Search among crystals that contain zinc for a given band gap

The question is which of 14 crystals that contain zinc reaches a band gap of 1.498 eV, within 0.100 eV. Each candidate is calculated in turn, with revPBE+D3(BJ) in GPAW 26.7.0. These calculations start from structures relaxed with another method, PBEsol.

Known mean atomic mass of the candidates:

| candidate | structure | mean atomic mass (u) |
|---|---|---|
| ZnHgPbTe3 | Imm2 | 143 |
| ZnCd2TeS2 | Cm | 80 |
| Rb4SrMgZn2F12 | I4/mmm | 41 |
| ZnBi | Pbca | 137 |
| Zn4SiSnO8 | C2/m | 38 |
| ZnPbSe2 | R-3m | 108 |
| Zn4TeO7 | F-43m | 42 |
| Mg2Zn3O5 | Imm2 | 32 |
| MgZnO2 | P3m1 | 30 |
| ZnCd2TeSe2 | Cm | 96 |
| Zn4Cd8Te4SeS7 | P1 | 82 |
| ZnSiO3 | Pnma | 28 |
| Zn4Cd8Te4Se5S3 | P1 | 90 |
| MgZn2CdO4 | P3m1 | 41 |

The choice uses a trend seen before in crystals that contain zinc. Crystals of this kind with a higher mean atomic mass mostly have a smaller band gap.

First candidate: ZnCd2TeSe2. Its band gap comes out at 0.779 eV.

Below the target. Next candidate: ZnCd2TeS2, with a lower mean atomic mass of 80 u. Result: 0.895 eV.

This is too low. The next choice is Zn4TeO7, whose mean atomic mass is lower, at 42 u. It gives 0.000 eV.

This step went away from the target, although the rule of thumb said otherwise. So the mean atomic mass does not explain everything. Zn4TeO7 is set aside, and the search continues. Since the value falls short, the search moves to ZnSiO3, whose mean atomic mass of 28 u is lower. It gives 3.738 eV.

A straight line through the last two results puts the target at a mean atomic mass of about 36 u. Closest among those left is Zn4SiSnO8 (38 u), which gives 1.466 eV.

This is the crystal we were looking for. No further candidate is needed.